Out of 11 films that contain silicon, the goal is one with a work function of 4.422 eV, within 0.040 eV. Candidates are calculated one after another with PBEsol in GPAW 26.7.0.

Here are the mean nearest-neighbour distances of the candidates, taken from calculations done before:

```
candidate,crystal structure,film,mean nearest-neighbour distance (Å)
Ti2WSi6(001),C222,12.9 Å,2.5453
NiRu2Si2Ge(110),P4/mmm,8.4 Å,2.4443
TiTaSi2(010),P-6m2,8.7 Å,2.5673
ZnRu2Si(110),P4/mmm,6.2 Å,2.4879
Mn2CdSi(110),P4/mmm,5.8 Å,2.5060
SiC2(11-20),P-3m1,5.8 Å,1.5732
CoWSi(100),Pnma,6.0 Å,2.3276
TiNbSi4(010),Amm2,7.0 Å,2.4689
W3Si5Ge(010),Fmm2,6.8 Å,2.5244
TaSi2(001),–,"8 Å, Si at the surface",2.5510
CoNiSi(001),Pnma,10.5 Å,2.2749
```

For films that contain silicon, previous results suggest that the mean nearest-neighbour distance and the work function tend to move in opposite directions. So a candidate with a larger mean nearest-neighbour distance is likely to have a smaller work function.

1. For ZnRu2Si(110), the first one tried, the work function is 4.850 eV.
2. The result is above the target, so I moved to a crystal with a larger mean nearest-neighbour distance, namely TaSi2(001) (2.5510 Å). That gives 4.153 eV.
3. A straight line through the last two results puts the target at a mean nearest-neighbour distance of about 2.5266 Å. Of the remaining candidates, W3Si5Ge(010) comes nearest (2.5244 Å), and it gives 4.421 eV.

So this crystal is the one, found after three runs.